Using GPAW with r2SCAN, a series of runs is made to locate the strain along [0001] under uniaxial stress at which the uniaxial stress of SiC (wurtzite) matches 7.4 GPa to within 2.0 GPa. Only the settings -3, -1.5, +1.5 and +3 % are available for these runs.

The first run, at -3 %, gives -17.7 GPa. The value so far is too low. Since more stretching needs more tensile stress, the next setting lies on the side this indicates, and -1.5 % gives -8.7 GPa.

The last two points, joined by a straight line, meet the target at around +1.2 %. Taking the nearest available setting, +1.5 %, the result is 8.2 GPa. This is within tolerance of the target, so the search ends here.